## Finding the pressure that gives Cd4SeS3 (Cm) a chosen density

The pressure is adjusted until the density of Cd4SeS3 (Cm) lies within 0.020 g/cm³ of 5.127 g/cm³. Each run uses PBE as implemented in VASP. Each calculation must use one of the settings 0, 2, 4 and 6 GPa. Settings outside this list are not available.

A first calculation is made at 0 GPa. It yields 4.803 g/cm³.

The value obtained so far was too low. It is known that pressure raises the density. The next run therefore used 4 GPa, on the side this points to. It gave 5.135 g/cm³. With 5.135 g/cm³ at 4 GPa, the target is reached. This took two runs.